The search is for one of 11 crystals that contain silicon with a minimum direct gap of 4.112 eV, give or take 0.200 eV. Each candidate is calculated in turn with revTPSS in VASP. The atomic positions and cell shapes come from an earlier relaxation with r2SCAN.

The mean atomic mass of every candidate is already known:

```json
[
  {"candidate": "SnSiO4 (P321)", "mean atomic mass (u)": 35.1},
  {"candidate": "Ru4Si3Ge (R3)", "mean atomic mass (u)": 70.1},
  {"candidate": "SiGeO4 (P321)", "mean atomic mass (u)": 27.5},
  {"candidate": "AlSiP3 (Pnma)", "mean atomic mass (u)": 29.6},
  {"candidate": "Zn2SiSnAs4 (I-4)", "mean atomic mass (u)": 72.2},
  {"candidate": "Si2GePbO8 (P3m1)", "mean atomic mass (u)": 38.7},
  {"candidate": "ZrSiO4 (P321)", "mean atomic mass (u)": 30.6},
  {"candidate": "LiSi2N3 (Cmc2_1)", "mean atomic mass (u)": 17.5},
  {"candidate": "Si2GePbO8 (P3)", "mean atomic mass (u)": 38.7},
  {"candidate": "Si7Ge (Pm)", "mean atomic mass (u)": 33.7},
  {"candidate": "MgSiO3 (R-3)", "mean atomic mass (u)": 20.1}
]
```

Previous results give us a rule of thumb for crystals that contain silicon. When their mean atomic mass is higher, their minimum direct gap is mostly smaller, and this guides the choice.

Our first calculation, for MgSiO3, gives 6.441 eV. The value lies above the target. A crystal with a higher mean atomic mass should help, so Si2GePbO8 (P3m1) (38.7 u) is next, giving 1.559 eV. The last two results, joined by a straight line, reach the target at a mean atomic mass of about 29.0 u. Among the remaining crystals, AlSiP3 is nearest with 29.6 u, giving 1.334 eV. The result for AlSiP3 moved away from the target, against the rule of thumb, so the mean atomic mass is not all that counts. The search goes on. Since the value falls short, we look for a lower mean atomic mass and choose SiGeO4, with 27.5 u. Its result is 4.229 eV. This crystal fits the target of 4.112 eV, and the search ends here.